**Pressure needed for the target volume per atom of CoPd (R-3m)**

The task is to find the pressure giving CoPd (R-3m) a volume per atom of 12.649 Å³, to within 0.020 Å³. Runs are done with PBEsol in SIESTA. Runs are possible only at 0, 1.5, 3, 4.5 and 6 GPa.

At 0 GPa, the first run gives 12.726 Å³. So far the result is too high, and pressure lowers the volume per atom. The search therefore moves to 3 GPa, giving 12.559 Å³. The last two runs, joined by a straight line, point to about 1.4 GPa. The nearest setting available is 1.5 GPa, which gives 12.638 Å³. This is within tolerance of the target, so the search ends.